# A beginner's guide to choosing among crystals that contain tin by band gap

Here we search 10 crystals that contain tin for one with a band gap of 0.40 eV, with a tolerance of 0.09 eV. Each step is a PW91 calculation in GPAW 26.7.0 for a single candidate. The structures used here were relaxed beforehand with PBE, another method.

We already have the mean atomic mass for all the candidates, as listed here.

| candidate | structure | mean atomic mass (u) |
|---|---|---|
| SiGeSn2O8 | R3m | 39 |
| GeSnSb2Te2Se3 | Cm | 103 |
| Au2PtSnO4 | P-3m1 | 96 |
| HfSnSe4 | Pc | 102 |
| CuPdSn8 | C222 | 112 |
| ScSi4Sn3 | Pm-3m | 64 |
| SrTi2SnO6 | P4/mmm | 40 |
| HfSnPb2O6 | Pmm2 | 81 |
| Si2GeSnO8 | P1 | 31 |
| Sn2Se3S | R-3m | 84 |

For crystals that contain tin, earlier results suggest that a higher mean atomic mass usually goes with a smaller band gap. This helps us decide which candidate to try.

To begin, we take SrTi2SnO6, which gives 1.59 eV.

Too high. The next candidate should have a higher mean atomic mass, so we take HfSnPb2O6, at 81 u, and get 2.22 eV.

For HfSnPb2O6 the value went the wrong way, which the rule of thumb did not predict. This shows the mean atomic mass is only part of the story, and the search continues. We are above the target, so we go to CuPdSn8, whose mean atomic mass of 112 u is higher. This gives 0.00 eV.

If the mean atomic mass and the result were linked by a straight line, the target would sit at about 106 u. We choose GeSnSb2Te2Se3, whose mean atomic mass of 103 u is closest, and get 0.00 eV.

Too low. The next candidate should have a lower mean atomic mass, so we take Sn2Se3S, at 84 u, and get 0.35 eV.

This is within the tolerance of the target, so this crystal is the one we were looking for.